Below, the strain along [1-100] under uniaxial stress is varied for W3MoSe8 (P-6m2) until its volume per atom lies within 0.010 Å³ of 20.494 Å³. The calculations were done in VASP 6.6.1 with rev-vdW-DF2. Keep in mind that runs exist for -0.75, 0, +0.75 and +1.5 % only.

Starting at 0 %, we obtain 20.587 Å³. At this point the result is too high. It is known that stretching a crystal usually gives it more volume. The search therefore continues with −0.75 %, and the value becomes 20.490 Å³. That is close enough to the target of 20.494 Å³, and the search ends after two runs.